### Finding a crystal with a specified formation energy among crystals that contain niobium

Which of 9 crystals that contain niobium has a formation energy of −0.98 eV/atom, within 0.03 eV/atom? This was determined by calculating the formation energy of one candidate at a time in GPAW with MS2. Earlier calculations provide mean nearest-neighbour distance for all candidates, as summarised below.

| candidate | structure | mean nearest-neighbour distance (Å) |
|---|---|---|
| NbGe2 | I4/mmm | 2.75 |
| NbS | WC type | 2.52 |
| NbN | rock salt | 2.20 |
| NbGe2 | P6_222 | 2.66 |
| NbMo | CsCl type | 2.78 |
| KNbO3 | R3m | 2.06 |
| KNbSe3 | R3m | 2.63 |
| NbFeSb | half-Heusler | 2.55 |
| NbCo2Ir | P4/mmm | 2.62 |

Among crystals that contain niobium, mean nearest-neighbour distance and formation energy mostly rise together according to earlier results. This trend was used to pick the next candidate. The search begins with NbFeSb. Its formation energy comes out as −0.36 eV/atom. The value is too high. A candidate with a smaller mean nearest-neighbour distance, NbS at 2.52 Å, was calculated next and yields −0.99 eV/atom. This is therefore the crystal that was being looked for, with the target of −0.98 eV/atom met within tolerance.